## A target formation energy among crystals that contain titanium

We're looking among 13 crystals that contain titanium for one with a formation energy of -3.25 eV/atom, give or take 0.10 eV/atom. Each candidate is calculated with LDA in VASP, one after the other.

Earlier calculations give us the mean nearest-neighbour distance for each candidate. They are collected here:

\begin{tabular}{lr}
\hline
candidate & mean nearest-neighbour distance (Å) \\
\hline
Hf2Ti2C3N (R3m) & 2.177 \\
HfTi2CN2 (P-3m1) & 2.149 \\
ZrTiC2 (P-3m1) & 2.226 \\
TiNiWMo (F-43m) & 2.626 \\
TiTaSi2 (P4/mmm) & 2.694 \\
KLaTi2O6 (Pmm2) & 2.073 \\
ZrTiSi2 (Pmmm) & 2.678 \\
MgTiO3 (C2/m) & 1.841 \\
HfTiGe2O8 (I-4m2) & 1.805 \\
BaTiV2O8 (I-4m2) & 1.813 \\
TiVC2 (P-6m2) & 2.011 \\
TiSnPb2O6 (P4/mmm) & 2.114 \\
KTiSeS (Pmm2) & 2.505 \\
\hline
\end{tabular}

For crystals that contain titanium, the mean nearest-neighbour distance and the formation energy have mostly risen together in earlier results: a larger mean nearest-neighbour distance, a higher formation energy. That tells us where to look next.

So we try TiTaSi2 first, and the formation energy is -0.37 eV/atom.

The value is above the target, so we move to MgTiO3, with its smaller mean nearest-neighbour distance of 1.841 Å. It gives -3.26 eV/atom.

This is close enough to the target of -3.25 eV/atom, so the search can stop with this crystal.